To find the biaxial strain in the (0001) plane that gives ZrTe2 (CdI2 type) a maximum zone-centre phonon frequency without LO shift of 212 cm⁻¹ (within 1 cm⁻¹), I ran a series of LDA calculations in CP2K 2026.2. Only the following settings can be run: 0, +1, +2 and +3 %.

The first run, at 0 %, gives 223 cm⁻¹.

At an end of the range, the first value was too high. There is nothing further out to try, so the search steps inward to +2 %, where the value is 216 cm⁻¹.

The linear estimate from the last two runs is about +3.1 %. The nearest setting I can use is +3 %, and it gives 212 cm⁻¹.

This result is close enough to 212 cm⁻¹, and the search ends after three runs.